Which of 12 crystals of space group R3m has a density of 4.65 g/cm³, within 0.20 g/cm³? To answer this, the density is computed for each candidate in turn, with PET-OMat-S in UPET. Known values of the mean atomic mass for all candidates are given in the table.

```
candidate    mean atomic mass (u)
Al3GaAs2P2                     45
ZnPbSeS                        96
CdSnSeS                        86
YAlN2                          36
Ti2Ta2NbC5                     61
Zn3CdSeS3                      60
Co3Cu3Sn2                      76
Mg5TeSeS3                      42
ZrHfNi2Sn2                    104
NiCu2Ag3Sn2                    93
SiGeSn3                        91
B2AsN                          28
```

Among crystals of space group R3m, earlier calculations indicate that those with a higher mean atomic mass generally also have a higher density, and the selection was made on this basis.

For the first candidate, YAlN2, the density comes out as 4.13 g/cm³. The result lies below the target, so Mg5TeSeS3, whose mean atomic mass is higher at 42 u, is calculated next. It yields 2.72 g/cm³. The calculation for Mg5TeSeS3 moved the result away from the target, in contradiction to the rule of thumb. The mean atomic mass alone does not decide the outcome, and further candidates are calculated. To raise the result, a candidate with a higher mean atomic mass is selected: Ti2Ta2NbC5 (61 u), giving 9.32 g/cm³. The straight line through the two latest results indicates a mean atomic mass of about 48 u. Among those left, Al3GaAs2P2, at 45 u, is nearest. It yields 3.39 g/cm³. Since the result is too low, Zn3CdSeS3 is chosen next for its higher mean atomic mass of 60 u. Its calculated value is 4.48 g/cm³. Its value lies within the tolerance, and it is thus the crystal sought.